Picking a crystal from crystals of the NiAs type by its lattice parameter a

Which of 13 crystals of the NiAs type has a lattice parameter a of 4.310 Å, within 0.040 Å? To find out, the lattice parameter a is calculated with PET-OMat-S in UPET 0.3.1, one candidate at a time.

The mean atomic mass of all candidates is already available and is shown below.

| candidate | mean atomic mass (u) |
|---|---|
| PtS | 114 |
| RhTe | 115 |
| LaI | 133 |
| PdSe | 93 |
| InSb | 118 |
| VSe | 65 |
| InTe | 121 |
| PdS | 69 |
| CrTe | 90 |
| CoCu | 61 |
| FeS | 44 |
| NiS | 45 |
| TiAs | 61 |

Past results for crystals of the NiAs type suggest that a higher mean atomic mass mostly comes with a larger lattice parameter a. The search leans on that tendency when picking candidates.

First in line is CoCu, with a calculated lattice parameter a of 2.491 Å. That is too low, so the next candidate should have a higher mean atomic mass: InTe, with 121 u. It gives 4.387 Å. A straight line through the last two results puts the target at a mean atomic mass of about 119 u. Of the crystals left, InSb comes closest with 118 u, and it gives 4.296 Å. That falls inside the tolerance, so this is the crystal the search set out to find.